### Setting the density of states near the Fermi level of Ti3Co3Si2Ge (P-6) through control of biaxial strain in the (0001) plane

Calculations with PBE in CP2K serve to establish the biaxial strain in the (0001) plane at which Ti3Co3Si2Ge (P-6) attains a density of states near the Fermi level of 0.776 states/eV per atom, within 0.005 states/eV per atom. The available runs are restricted to the settings -2, -1, 0, +1 and +2 %.

The search starts at +2 %, where the result is 0.790 states/eV per atom.

Because the initial run was made at the extreme setting and its value was too high, the search could continue in one direction only. At 0 % the value is 0.757 states/eV per atom.

A linear estimate from the last two runs places the target near +1.2 %. The closest setting available, +1 %, yields 0.778 states/eV per atom.

The value is within the tolerance of the target, so the search stops here, after three runs in total.